A target electron affinity for NaCl (rock salt): search over the thickness of a film with (001) faces

The task is set for NaCl (rock salt). At which thickness of a film with (001) faces does its electron affinity come to 1.146 eV, within 0.005 eV? Calculations with SCAN in VASP 6.6.1 are used to answer this. Before these calculations, the structures had been relaxed with PBEsol. Calculations can be carried out at 5.6, 8.4, 11.2 and 14 Å, and at no other settings.

The search is started at 8.4 Å. The result is 1.167 eV. The value is too high. Which way to go cannot be told from one run. A second run at 11.2 Å gives 1.165 eV. The step went the right way. It fell short, so 14 Å is taken next. It gives 1.146 eV. This is within the tolerance, and the search ends.

A summary of every run is given in the following table, in the order of calculation.

| thickness (Å) | electron affinity (eV) |
|---|---|
| 8.4 | 1.167 |
| 11.2 | 1.165 |
| 14 | 1.146 |